# Finding the biaxial strain in the (001) plane that gives Si2CN4 (Aea2) a wanted volume per atom

At which biaxial strain in the (001) plane does Si2CN4 (Aea2) have a volume per atom of 13.14 Å³, within 0.04 Å³? We answer this question with PET-OMAD-S calculations in UPET 0.3.1. For this question, the available settings are -2, -1, 0, +1 and +2 %, and we cannot compute any values in between.

At +2 %, our first run yields 13.76 Å³. The current value is too high, and stretching a crystal usually gives it more volume. The next setting is therefore +1 %. It returns 13.57 Å³. We fit a straight line to the last two runs and find the target at roughly -1.3 %. Running at -1 %, the nearest available setting, gives 13.15 Å³. This meets the target of 13.14 Å³ within the tolerance, and the search finishes after three runs.